This search fixes the thickness of a film with (111) faces for which Cu2O (Pn-3m) reaches a minimum direct gap of 0.530 eV, give or take 0.020 eV. Calculations: PBE, VASP. The only settings we can calculate are 5, 7.5, 10 and 12.5 Å.

We start at 12.5 Å and get 0.432 eV.

The value from the first run, at an end of the range, is too low. The search therefore continues on the remaining side with 7.5 Å, and the result is 0.534 eV.

The run at 7.5 Å gives 0.534 eV, which meets the target of 0.530 eV. The search takes two runs.